Among 10 crystals of space group P6_3mc, one with an effective electron mass of 1.44 mₑ, within 0.05 mₑ, is sought. Candidates are calculated one at a time with r2SCAN+rVV10 in the unnamed code. Earlier calculations give the minimum direct gap of each candidate:

```json
[
  {"candidate": "ZnPbSe2", "minimum direct gap (eV)": 1.58},
  {"candidate": "MoTeSe", "minimum direct gap (eV)": 1.31},
  {"candidate": "ZnPbS2", "minimum direct gap (eV)": 2.13},
  {"candidate": "SnSiO4", "minimum direct gap (eV)": 3.74},
  {"candidate": "SrNiO3", "minimum direct gap (eV)": 1.88},
  {"candidate": "GaInSe2", "minimum direct gap (eV)": 0.92},
  {"candidate": "SiGeO4", "minimum direct gap (eV)": 5.06},
  {"candidate": "PbBr2", "minimum direct gap (eV)": 2.89},
  {"candidate": "ZnPbTe2", "minimum direct gap (eV)": 1.63},
  {"candidate": "TiSiO4", "minimum direct gap (eV)": 4.60}
]
```

Among crystals of space group P6_3mc, a larger minimum direct gap mostly goes with a larger effective electron mass, according to earlier results. The search uses this.

1. The search starts with TiSiO4: 2.92 mₑ.
2. This is more than the target, which points toward a smaller minimum direct gap. SrNiO3, with 1.88 eV, gives 1.42 mₑ.

The search ends with SrNiO3, at 1.42 mₑ, after two runs.